At which strain along [0001] under uniaxial stress does Fe2Co3Pt (P-3m1) have a density of 11.36 g/cm³? A deviation of up to 0.02 g/cm³ is accepted. The search uses PBEsol calculations run in VASP. Calculations can be performed at -2.4, -1.2, 0, +1.2 and +2.4 % and at no other setting.

Run 1: +1.2 %. Result: 11.45 g/cm³. The current value is too high. It is known that stretching a crystal usually lowers its density. The next setting is chosen on that basis. The run uses +2.4 %. It gives 11.37 g/cm³. The condition is fulfilled. No further runs are needed.